Target: a mean nearest-neighbour distance of 2.948 Å (tolerance 0.001 Å) for Ge3SnTe4 (C2/m), to be reached by adjusting the strain along [100] under uniaxial stress. Method LDA, code CP2K 2026.2. Only the settings -3.6, -2.4, -1.2 and 0 % are available for runs.

The search begins at −3.6 %, which gives 2.932 Å.

The current value is too low. Since stretching a crystal usually moves its atoms apart, the next run uses −1.2 %, which gives 2.943 Å.

A linear estimate from the last two runs puts the target near −0.1 %. The next run is at 0 %, the closest setting available, and gives 2.948 Å.

That meets the target of 2.948 Å. Search complete.